## Screening crystals of space group Fmm2 that contain tin for a given Young's modulus

Which of the 8 crystals of space group Fmm2 that contain tin has a Young's modulus within 1.0 GPa of 54.7 GPa? I calculated the candidates in turn with MACE-MPA-0, using MACE.

The formation energy of each candidate is known from earlier calculations and is listed below.

| candidate | formation energy (eV/atom) |
|---|---|
| Cu2HgSnSe2S2 | −0.29 |
| Si2Ge3Sn2C | 0.23 |
| SiSn3 | 0.18 |
| SiSnSe4 | −0.32 |
| Si2GeSn2C3 | 0.39 |
| SiSnS4 | −0.43 |
| Si3Sn | 0.19 |
| CdCu2SnSe2S2 | −0.40 |

Earlier results for crystals of space group Fmm2 that contain tin show that those with a higher formation energy mostly also have a higher Young's modulus, and this is used to guide the choice of candidates. The calculation for Cu2HgSnSe2S2, the first candidate, gives 48.4 GPa. The value is too low. Moving to a higher formation energy, the next candidate was SiSn3, with 0.18 eV/atom, and it gave 35.1 GPa. The result for SiSn3 moved away from the target, against the rule of thumb, so the formation energy is evidently not all that counts. Since the result is below the target, I chose a crystal with a higher formation energy, namely Si2Ge3Sn2C (0.23 eV/atom), which gave 57.2 GPa. A linear estimate from the last two results points to a formation energy near 0.22 eV/atom. The closest remaining candidate is Si3Sn, at 0.19 eV/atom, which gives 54.2 GPa. This crystal is therefore the one that was sought.